**Exercise: the biaxial strain in the (0001) plane that gives BePdF6 (R-3) a chosen effective hole mass**

The effective hole mass of BePdF6 (R-3) is to reach 3.30 mₑ, within 0.01 mₑ, by a suitable choice of biaxial strain in the (0001) plane. Calculations with revPBE in GPAW 26.7.0 find it. The geometries come from an earlier relaxation with another method, PBE. Runs are possible only at -3.6, -2.4, -1.2 and 0 %.

Run 1, at 0 %, gives 3.17 mₑ.

Result of the first run: too low, at the end of the range. Hence the search continues on the one remaining side, with −2.4 %, which gives 3.30 mₑ. The result meets the target 3.30 mₑ within the tolerance, so no further run is needed.